Target: an ionisation energy of 5.619 eV, give or take 0.050 eV. Candidates: 10 films with (10-10) faces. Method: PBEsol in VASP, one crystal per run. The geometries come from an earlier relaxation with PBE, not from the method used for the values.

Known band gaps of the candidates, from earlier calculations:

```
candidate       crystal structure              film  band gap (eV)
SiGe(10-10)              wurtzite  10.3 Å, H-capped          0.767
TiSiC2(10-10)              P6_3mc            14.0 Å          0.493
LaCl3(10-10)               P6_3/m            13.2 Å          3.736
Pb3Te2S(10-10)              P-3m1            11.7 Å          0.388
ZnSe(10-10)              wurtzite            14.0 Å          1.464
Cs2BrCl(10-10)               R-3m             5.9 Å          3.963
CdS(10-10)               wurtzite            14.6 Å          1.282
CuCl(10-10)              wurtzite            10.0 Å          1.243
HgSe(10-10)                P3_221             8.7 Å          1.070
Pb6SeS5(10-10)              P-3m1             7.4 Å          0.945
```

Among films with (10-10) faces, a larger band gap has mostly gone with a higher ionisation energy in earlier results, so the search uses that.

Pb3Te2S(10-10) first. Its ionisation energy is 4.613 eV. Below target. Next is ZnSe(10-10), with a larger band gap of 1.464 eV. Result: 5.713 eV. Join the last two results with a straight line and the target falls at a band gap near 1.372 eV. We take CdS(10-10), with 1.282 eV, and get 5.974 eV. CdS(10-10) moves us away from the target instead of toward it. The band gap alone does not settle it. We go on searching. Since that is too high, we pick a crystal with a smaller band gap, namely Pb6SeS5(10-10) at 0.945 eV. It gives 5.146 eV. A linear estimate puts the required band gap at about 1.138 eV. Among the remaining crystals HgSe(10-10), at 1.070 eV, is nearest. Its result is 5.621 eV. That fits, so the search stops with this crystal after five runs.